For BaAl4PbTe8 (P422), the aim is to find the biaxial strain in the (001) plane at which the volume per atom becomes 34.592 Å³, within 0.200 Å³. This was done with PBE, using VASP 6.6.1. I should say that runs are possible at -3, -1.5, 0, +1.5 and +3 % and at nothing in between.

I started at −3 %, which gave 33.063 Å³.

The value so far is too low. Since stretching a crystal usually gives it more volume, the next setting belongs on the side that corrects this, so I tried 0 %, which gives 34.675 Å³.

That meets the target within the tolerance, so there was no need to go further. In all, the search used two runs.

Interpolating between the runs, exactly 34.592 Å³ would be reached at about −0.15 %.